**Searching among crystals of space group P3m1 for a prescribed minimum direct gap**

Among 13 crystals of space group P3m1, a crystal with a minimum direct gap of 1.1 eV within 0.1 eV is sought. The candidates are calculated one after another with PBEsol in GPAW. The geometries used here had been obtained beforehand by relaxation with LDA.

Each candidate's mean atomic mass, already known, is given in the table below.

| candidate | mean atomic mass (u) |
|---|---|
| Al2AsP | 40 |
| GaAlAs2 | 62 |
| LuScO3 | 54 |
| Zn2SeS | 60 |
| Ge2SnTe2Se | 100 |
| Si5SnC6 | 28 |
| HfSiC2 | 58 |
| Al3In3As5P | 69 |
| Mg2SeS | 40 |
| Pb3TeSeS | 143 |
| ScInN2 | 47 |
| Zn3TeS2 | 65 |
| ScAl2InAs4 | 64 |

Among crystals of space group P3m1, a higher mean atomic mass has been found in earlier results to go mostly with a smaller minimum direct gap, and the selection was guided accordingly.

The first crystal examined is Al3In3As5P, and its minimum direct gap is 0.6 eV.

The value is too low, and LuScO3, having a lower mean atomic mass of 54 u, is therefore examined. It gives 3.9 eV.

Linear estimation based on the previous two results points to a mean atomic mass of about 67 u. Accordingly, Zn3TeS2, with 65 u, is calculated next, giving 0.3 eV.

To raise the result, a crystal with a lower mean atomic mass is selected: HfSiC2 (58 u). Its calculation yields 1.3 eV.

A straight line through the last two results places the target at a mean atomic mass of about 59 u. Of the remaining candidates, Zn2SeS comes nearest (60 u) and gives 1.5 eV.

Contrary to expectation, the calculation of Zn2SeS moves the result away from the target. The mean atomic mass is thus not all that counts, and the search is continued. To lower the result, a crystal with a higher mean atomic mass is selected: ScAl2InAs4 (64 u). Its calculation yields 1.0 eV.

This crystal meets the target within the tolerance and is thus the one being looked for.